At which pressure does the lattice parameter a of SiGeSnS6 (Cc) reach 12.6464 Å, within 0.0200 Å? Calculations with PET-OMat-S in UPET answer this. Results can be obtained at 0, 1, 2 and 3 GPa only.

A first calculation at 2 GPa yields 12.7519 Å.
So far the value is too high. It is known that pressure usually shortens the lattice parameters. This points to 3 GPa as the next setting. The result is 12.6347 Å.
This meets the target of 12.6464 Å. The search took two runs.
An exact value of 12.6464 Å would lie at about 2.90 GPa, by interpolation between the runs.